Which thickness of a film with (001) faces gives Co2Rh (Immm) a mean nearest-neighbour distance of 2.4687 Å, within 0.0040 Å? We address this with PBEsol calculations in Quantum ESPRESSO 7.5. Calculations are available only at 3.8, 7.7, 11.5 and 15.4 Å.

We start at 7.7 Å. This gives 2.4476 Å. The first value is too low. To learn which way to move, we run at 15.4 Å. This gives 2.4799 Å.

The target lies between the results at 7.7 Å and 15.4 Å, so the next run is at 11.5 Å, between the two. It gives 2.4693 Å. This is within the tolerance, so no further run is needed.